A target band gap among crystals that contain indium

We have 10 crystals that contain indium and want one with a band gap of 1.551 eV, give or take 0.060 eV. The band gap is obtained from LDA calculations in CP2K, for one candidate after another. The geometries used here come from an earlier relaxation with PBE. As a guide, the following table lists the mean atomic mass of each candidate, which is known beforehand.

```
candidate     structure  mean atomic mass (u)
In2Ni3Sb2            Cm                  92.7
Y4AlInN6           Pmmm                  48.5
AlInBi2            R-3m                 139.9
Zn4GaInO7      P6_3/mmc                  42.9
ScInO3              R-3                  41.6
Al7In2Ni6            R3                  51.4
InAlN2             R-3m                  42.5
AlIn2P3           P-3m1                  58.3
Al2In3Sb3As2        R3m                  91.4
YInN2            P4/nmm                  57.9
```

We choose with a rule drawn from earlier results for crystals that contain indium: a higher mean atomic mass mostly means a smaller band gap.

Our first choice is Al7In2Ni6. Its band gap is 0.000 eV. That is too low, so next we take a crystal with a lower mean atomic mass: ScInO3, whose mean atomic mass is 41.6 u. It gives 2.929 eV. Fitting a straight line to the last two results gives a mean atomic mass of about 46.2 u for the target. The best match left is Y4AlInN6, with 48.5 u, and it gives 0.849 eV. The linear estimate from the last two results places the target near a mean atomic mass of 46.2 u. The closest remaining candidate is Zn4GaInO7, at 42.9 u, which yields 0.803 eV. The result for Zn4GaInO7 runs against the guide and away from the target, which shows that the mean atomic mass alone does not settle the matter. The search continues. To bring the value up, we pick InAlN2, whose mean atomic mass of 42.5 u is lower. This yields 1.544 eV. That matches 1.551 eV within the tolerance, so this crystal is the one sought, found after five runs.